Setting the strain normal to the plane of Si (diamond) by biaxial strain in the (110) plane

This search uses r2SCAN in VASP 6.6.1 to find out at which biaxial strain in the (110) plane the strain normal to the plane of Si (diamond) comes to 1.647 %, within 0.100 %. For this, the options are -3, -1.5, +1.5 and +3 %, with nothing outside that list.

Run one is at +1.5 % and comes out at -0.662 %.

The current value is too low. It is known that a crystal that is stretched in a plane usually gets thinner across it, so -3 % is the sensible next setting. It gives 1.670 %.

That is within tolerance of the target, so the search stops here after two runs.